## The band gap of crystals that contain aluminium: finding a match to a target

With r2SCAN in GPAW 26.7.0, the band gap of 13 crystals that contain aluminium is calculated in turn to find one within 0.080 eV of 0.858 eV.

Earlier calculations supply the following values of mean nearest-neighbour distance:

| candidate | structure | mean nearest-neighbour distance (Å) |
|---|---|---|
| Al3Ga2BAs6 | P3m1 | 2.362 |
| YScAl2N4 | Pmmm | 2.183 |
| Y3Al3Ni2Pd | P-6 | 2.696 |
| TiAlSi | Fdd2 | 2.620 |
| AlGa3SbP3 | R3m | 2.422 |
| AlAgSeS | I2_12_12_1 | 2.374 |
| Al3Mo3SiGe2 | C2 | 2.594 |
| Al3AsP2 | Pmm2 | 2.389 |
| ZrTiTaAl5 | P4/mmm | 2.823 |
| TiAlAgTe4 | I-4 | 2.649 |
| Hf2Al2O7 | C2/m | 1.813 |
| Al2PtRh | P4/mmm | 2.619 |
| AlCu2Ir | R3m | 2.476 |

Among crystals that contain aluminium, a larger mean nearest-neighbour distance mostly goes with lower values of band gap, according to earlier results. The search uses this.

The search starts with Al2PtRh: 0.000 eV.

Too low. Moving to a smaller mean nearest-neighbour distance, the next candidate is AlGa3SbP3 (2.422 Å), which yields 0.900 eV.

That meets the target of 0.858 eV, and the search stops after two runs.